Worked exercise: setting the minimum direct gap of Ba2HfTiO6 (P4/mmm) through the pressure

Using PBEsol in VASP, we searched for the pressure at which the minimum direct gap of Ba2HfTiO6 (P4/mmm) equalled 2.42 eV within 0.01 eV. Only 0, 3, 6 and 12 GPa were open to calculation, so the answer had to be chosen from among these values.

We began at 6 GPa and obtained 2.50 eV. As the first value was too high and its trend unknown, a second run was made at 12 GPa, which gave 2.53 eV. Since the last step had gone the wrong way, we tried 0 GPa instead, which gave 2.42 eV. The value was within the tolerance of the target, which ended the search.

The following table summarises the runs in the order in which they were done.

\begin{tabular}{lr}
\hline
pressure (GPa) & minimum direct gap (eV) \\
\hline
6 & 2.50 \\
12 & 2.53 \\
0 & 2.42 \\
\hline
\end{tabular}